## Search over biaxial strain in the (11-20) plane for a target density of SiGe (R3m)

Task: find the biaxial strain in the (11-20) plane at which SiGe (R3m) has a density of 3.996 g/cm³ (tolerance 0.008 g/cm³). Calculations are run with MACE-MPA-0 in MACE. Only the settings -3, -2, -1 and 0 % are available for calculation.

The first run is made at 0 %. Result: 3.842 g/cm³.

The value so far is too low. Since stretching a crystal usually lowers its density, the next setting was taken on the side this indicates: -2 %, which gave 3.947 g/cm³.

The last two runs, joined by a straight line, put the target near -2.9 %. At -3 %, the nearest available setting, 3.998 g/cm³ is obtained.

This is within the tolerance, and the search ends.